Required biaxial strain in the (010) plane for a target band gap in W3MoSe8 (Pmm2)

The band gap of W3MoSe8 (Pmm2) depends on the biaxial strain in the (010) plane. Target: 0.776 eV, tolerance 0.010 eV. Each run is a PBE+D3(BJ) calculation in GPAW. Runs are possible at 0, +1.5, +3 and +4.5 % only.

We begin at 0 % and get 0.800 eV.
The first run used a setting at the end of the range. Its result was too high. Only settings on one side remain. The next run uses +3 %. It gives 0.690 eV.
The target lies between the results at 0 % and +3 %. Next is +1.5 %, between them. It gives 0.775 eV.
This falls within the tolerance, and the search is done.